### Data for crystals that contain lithium: locating a given bulk modulus

A bulk modulus of 27 GPa, to within 5 GPa, is sought among 11 crystals that contain lithium. Each candidate in turn is calculated with LDA in VASP 6.6.1.

The following table lists the volume per atom of the candidates, drawn from calculations carried out earlier.

| candidate | structure | volume per atom (Å³) |
|---|---|---|
| LiCoIrSi | F-43m | 10.8 |
| Li5AlTeN2 | P4/mmm | 14.4 |
| NaLi2As | Heusler | 15.4 |
| Li2ZrMoO6 | R-3 | 10.5 |
| LiI | rock salt | 24.5 |
| LiIn2Ir | Heusler | 16.4 |
| Li2TaSbO6 | R3 | 10.2 |
| Li5ScTeN2 | P4/mmm | 14.7 |
| Li2AlAg | Heusler | 14.1 |
| Li3Zn | Fm-3m | 14.8 |
| LiZnN | P-43m | 9.6 |

The choice is guided by earlier results for crystals that contain lithium: within that group, those with a larger volume per atom mostly show a lower bulk modulus.

The first calculation, for Li5ScTeN2, yields 57 GPa. The value is too high. A crystal with a larger volume per atom is taken next, LiIn2Ir (16.4 Å³), and gives 128 GPa. This goes against the rule of thumb: LiIn2Ir lies further from the target, showing that volume per atom is not the whole story. The search goes on. Since the result exceeds the target, LiI is chosen next for its larger volume per atom of 24.5 Å³. Its value is 26 GPa. This crystal matches the target within the tolerance and is the one sought.